What biaxial strain in the (0001) plane puts the density of GaInSe2 (R3m) at 5.19 g/cm³? Within 0.01 g/cm³ is good enough. We try settings one by one with PBE+D3(BJ) in VASP. The choices are 0, +1, +2 and +3 %. Those are the only settings we can run.

We start at 0 %. That gives 5.32 g/cm³. The last value was too high. We know stretching a crystal usually lowers its density. That tells us the side to search. +2 % is next, and it gives 5.19 g/cm³. Close enough to 5.19 g/cm³. We can stop.